For Y2ScInN4 (R3m), the biaxial strain in the (0001) plane is changed until the volume per atom is 12.662 Å³, within 0.050 Å³. All runs are done with PET-MAD-S 1.6 in UPET 0.3.1. Only the values -4.5, -3, -1.5 and 0 % can be sampled in the calculations.

The search begins at 0 %, which gives 13.296 Å³. The value is too high at this point. We moved to -1.5 %, since stretching a crystal usually gives it more volume. The new value is 12.991 Å³. A straight line through the last two runs reaches the target at about -3.1 %. The nearest available setting is -3 %, which gives 12.691 Å³. This value is close enough to the target. The search is complete after three runs.